So for AlCoNiPt (Pmmm), we're looking for the strain along [001] under uniaxial stress where the maximum atomic spin moment comes out at 1.31 μB, within 0.01 μB. The runs are PBE, done in SIESTA. The geometries here were relaxed with PBEsol first. These calculations used them as they were. Runs are possible at -2, -1, 0, +1 and +2 %. That's the full list.

First run: 0 %. Result: 1.34 μB. The value is too high. To see which way it moves, we need a second run. At -2 % it's 1.28 μB.

Put a straight line through those two points. The target sits at roughly -1.0 %. We run -1 %, the nearest setting, and get 1.31 μB. Close enough to 1.31 μB. We can stop.